For GaP (wurtzite), I want the share of Ga replaced by Cd that puts the maximum gap near the Fermi level at 0.78 eV, within 0.03 eV. The runs use vdW-DF-cx in SIESTA. Before these calculations, the structures were relaxed with PBEsol. The available settings are 0, 5.56, 12.5 and 25 %, and I have no runs between them.

The run at 12.5 % comes first and gives 1.16 eV.

This is above the target, and one run does not show which way to move. A second run at 25 % gives 0.78 eV.

It meets the target of 0.78 eV within the tolerance, so I made no further runs.